Which of the crystals of three elements meets a target effective hole mass?

This study searches 11 crystals of three elements for an effective hole mass of 0.80 mₑ within 0.03 mₑ. Each candidate is evaluated in turn with PBEsol as implemented in GPAW 26.7.0. The geometries used here were obtained from earlier relaxations with r2SCAN. The table below gives the minimum direct gap of each candidate, taken from previous calculations.

| candidate | structure | minimum direct gap (eV) |
|---|---|---|
| GaInN2 | P3m1 | 0.31 |
| LiInSe2 | I4/mcm | 1.24 |
| SiGe3O8 | C2 | 3.81 |
| Hf5SiN8 | F-43m | 1.00 |
| Mg3Te2Se | C222 | 1.07 |
| ZnCd3Te4 | Pm | 0.64 |
| ZnGa2S4 | I-4 | 2.32 |
| BiVO4 | I4_1/amd | 2.47 |
| HfSiC2 | P6_3mc | 1.10 |
| AlIn7P8 | P-42m | 0.79 |
| AlIn3P4 | Pm | 1.06 |

For crystals of three elements, earlier data suggest that the effective hole mass is mostly larger where the minimum direct gap is larger, which is used to direct the search.

1. We begin with AlIn3P4, for which the effective hole mass is 0.22 mₑ.
2. With the value too low, a larger minimum direct gap is sought, and BiVO4 (2.47 eV) is selected. It returns 0.79 mₑ.

Agreement with 0.80 mₑ is achieved within the tolerance, identifying this crystal as the one sought.